## Finding a wanted band gap among crystals that contain tellurium

Here we go through 12 crystals that contain tellurium, calculating the band gap of one at a time with PBE0@PBE in GPAW, until one reaches 1.50 eV within 0.07 eV. We took the structures as relaxed with r2SCAN and did not relax them again. We already know the mean atomic mass of all candidates. It is listed here.

| candidate | structure | mean atomic mass (u) |
|---|---|---|
| Li2Te | antifluorite | 47 |
| MgZnCd2Hg2Te6 | C2 | 123 |
| Cd6TeSe5 | Cm | 100 |
| ZnTe | zinc blende | 96 |
| Cd3TeSe2 | P3m1 | 104 |
| CaMgTe4 | P2_1/c | 96 |
| ZnCdTe2 | Cm | 108 |
| CaTe2 | Pa-3 | 98 |
| Ge2Sn6Te2Se5S | Pm | 96 |
| Zn3CdTe2S2 | Cmm2 | 78 |
| Mg3Zn2CdTe6 | P3m1 | 90 |
| Pb2TeSe | Cm | 155 |

Among crystals that contain tellurium, a higher mean atomic mass has in earlier results mostly gone with a smaller band gap, and we use this to pick the next candidate. Our first choice is Li2Te, with a result of 3.81 eV. Since the value is too high, we move to MgZnCd2Hg2Te6, which has a higher mean atomic mass (123 u). The result is 1.74 eV. Too high, so we pick a higher mean atomic mass. For Pb2TeSe, with 155 u, we get 1.48 eV. The search ends here, since this crystal is the one sought.